Among 11 crystals that contain sulfur, one is sought whose volume per atom equals 20.8 Å³ within 0.4 Å³. Each candidate is calculated in turn with PBEsol in VASP.

Each candidate's mean atomic mass is known beforehand and appears in the following table.

```
candidate            mean atomic mass (u)
NiGeTeS (R3m)                          73
ZnCdSeS (Pm)                           72
Mg2SnPb2S5 (R3m)                       74
NaLiMn4S8 (F-43m)                      36
Cs2Y2Hg2Se5S (Amm2)                   106
In2CuAuS4 (I-4)                        77
NiS3 (Pmmm)                            39
Pd3PtS4 (Fmmm)                         80
RbLaTi2S6 (P4/mmm)                     51
MgZn5S6 (R3)                           45
Mg4TeSe2S (Pm)                         52
```

Among crystals that contain sulfur, a higher mean atomic mass has mostly gone with a larger volume per atom in earlier results, and the search makes use of this. The calculation for Mg2SnPb2S5, the first candidate, gives 22.0 Å³. The value exceeds the target. The next choice is ZnCdSeS, which has a lower mean atomic mass of 72 u, and the calculation gives 23.5 Å³. The result for ZnCdSeS moved away from the target, against the rule of thumb, so the mean atomic mass is not the only factor that matters. The search continues. Since the result is above the target, a crystal with a lower mean atomic mass is chosen next. This is RbLaTi2S6, whose mean atomic mass is 51 u, and its result is 21.0 Å³. This crystal meets the target of 20.8 Å³ within the tolerance, and the search ends after three runs.